Locating the strain along [001] under uniaxial stress at which PbSe (rock salt) attains a prescribed density

The question here is at which strain along [001] under uniaxial stress the density of PbSe (rock salt) reaches 8.107 g/cm³, within 0.010 g/cm³, and calculations with PBE in GPAW 26.7.0 are used to answer it. The search is confined to the settings -3, -2, -1 and 0 %, since these are the only ones at which a run can be made.

The first run, at −1 %, gives 8.010 g/cm³. It is known that stretching a crystal usually lowers its density. With the current value too low, this fixes the side on which the search must continue, and the run with −2 % returned 8.075 g/cm³. The change was in the right direction but fell short, and a run at −3 %, further along, gives 8.143 g/cm³. With −3 % and −2 % adjacent among the available settings and their results lying on opposite sides of 8.107 g/cm³, no setting remains that could satisfy the tolerance. The nearest result, 8.075 g/cm³, comes from −2 %. A linear estimate between the two suggests that the target would be met at about −2.5 %.